# Finding a crystal with a target Young's modulus among crystals of space group Pmmm that contain palladium

Using SevenNet with SevenNet-0, we calculate the Young's modulus of 12 crystals of space group Pmmm that contain palladium one by one until one comes to 177.8 GPa, within 4.0 GPa.

Below is the formation energy of each candidate, as obtained in earlier calculations.

```
candidate   formation energy (eV/atom)
AlCuPd2                          −0.55
Fe2PdPt                          −0.17
Co2NiPd                           0.10
FeCoPdIr                          0.04
MnNi5PdPt                        −0.02
FeCoAuPd                          0.08
NiAgPd4Sn2                       −0.34
NiAuPd4Sn2                       −0.37
InNiCuPd                         −0.20
Mn2PdPt                          −0.28
Fe2Ni5Pd                          0.00
Ni2PdPt                          −0.04
```

In earlier results for crystals of space group Pmmm that contain palladium, the formation energy and the Young's modulus mostly rose together, with a higher formation energy matching a higher Young's modulus. This informs which candidate comes next.

1. First, Ni2PdPt: the result is 172.8 GPa.
2. Too low. The next choice is MnNi5PdPt, whose formation energy of −0.02 eV/atom is higher, and its result is 157.7 GPa.
3. With MnNi5PdPt, the result moved away from the target despite its formation energy. The formation energy is therefore not all that counts, and we continue. Since the value is below the target, we turn to Co2NiPd, with a higher formation energy of 0.10 eV/atom. It returns 177.7 GPa.

With this, the crystal that was looked for is found.